This section searches 11 crystals of two elements for one with a volume per atom of 11.1 Å³ to within 0.8 Å³, calculating the volume per atom of each candidate in turn with PBE in SIESTA 5.4.2.

The mean atomic mass of each candidate is already known:

| candidate | structure | mean atomic mass (u) |
|---|---|---|
| HgSe | zinc blende | 140 |
| SiC | wurtzite | 20 |
| CdSe | wurtzite | 96 |
| SnSe | Pnma | 99 |
| PtSn2 | fluorite | 144 |
| NaHg | P4/mmm | 112 |
| GaAs | rock salt | 72 |
| BeTe | zinc blende | 68 |
| LaTe | rock salt | 133 |
| AlN | wurtzite | 20 |
| SiO2 | R32 | 20 |

Earlier results for crystals of two elements show that those with a higher mean atomic mass mostly have a larger volume per atom. This guides the choice of candidates.

The first candidate is NaHg. Its volume per atom comes out as 22.2 Å³. Too high. Moving to a lower mean atomic mass, BeTe (68 u) is calculated next and gives 22.6 Å³. With BeTe, the result moved away from the target instead of toward it. The mean atomic mass alone does not decide, and the search is continued. Since the result exceeds the target, the search turns to SiC, whose mean atomic mass is lower, at 20 u. Its result is 10.8 Å³. With 10.8 Å³, SiC lies within the tolerance. The search ends after three runs.